This experiment searches 13 films with (11-20) faces for an electron affinity of 1.5 eV, allowing 0.1 eV either way. Each candidate is calculated separately with PBE, using VASP. The structures used here had been relaxed beforehand with a different method, PBEsol.

Before the search starts, the band gap of the candidates is already available from earlier calculations. The values are collected here.

```
candidate          crystal structure                    film  band gap (eV)
MgZnSe2(11-20)                     –  8 Å, Se at the surface          2.324
Al2B3As5(11-20)                  R3m                   7.2 Å          0.590
LiScTe2(11-20)                   R3m                   4.6 Å          1.714
Cd2TeSe(11-20)                   R3m                   4.5 Å          1.948
Ca2IN(11-20)                    R-3m                   3.8 Å          1.374
Sc2O3(11-20)                     R3m                  10.2 Å          3.734
MgGaInO4(11-20)                  R3m                   8.4 Å          1.840
LiCuBrCl(11-20)                 P3m1                   7.8 Å          2.447
Si3Sn(11-20)                     R3m         4.0 Å, H-capped          2.044
SnC(11-20)                  wurtzite         7.1 Å, H-capped          2.604
Li2NbBiO6(11-20)                 R-3                   7.8 Å          1.081
GePb4Te4Se(11-20)                R3m                   8.8 Å          0.789
LiTaO3(11-20)                    R3c                   7.7 Å          3.152
```

In earlier results for films with (11-20) faces, those with a larger band gap mostly had a smaller electron affinity. This trend is used to decide which candidate to try next.

SnC(11-20) is calculated first, and its electron affinity is 2.2 eV. Because the last result exceeds the target, LiTaO3(11-20) is taken next for its larger band gap of 3.152 eV. Its result is 3.9 eV. The result for LiTaO3(11-20) moved away from the target, against the rule of thumb, so the band gap is not all that counts. The search continues. Because the last result exceeds the target, Sc2O3(11-20) is taken next for its larger band gap of 3.734 eV. Its result is 1.5 eV. With this the search is complete. This crystal meets the target of 1.5 eV within the tolerance.